**The band gap of Al2GaInO6 (R3) as a function of biaxial strain in the (0001) plane**

To determine the biaxial strain in the (0001) plane that gives Al2GaInO6 (R3) a band gap of 4.244 eV (within 0.020 eV), I performed calculations with HSE06 in the unnamed code. The geometries come from an earlier relaxation with PBE. Calculations are available only at the following settings: 0, +1, +2 and +3 %.

A first calculation at 0 % yields 4.535 eV.

I began at one end of the range of settings, and the result there was too high. All remaining candidates lie on the opposite side, so the second run uses +1 %. It gives 4.393 eV.

From the last two runs, a linear estimate puts the target at roughly +2.0 %. At +2 %, the nearest available setting, the result is 4.234 eV.

At +2 % the result, 4.234 eV, meets the target. The search is therefore complete after three runs.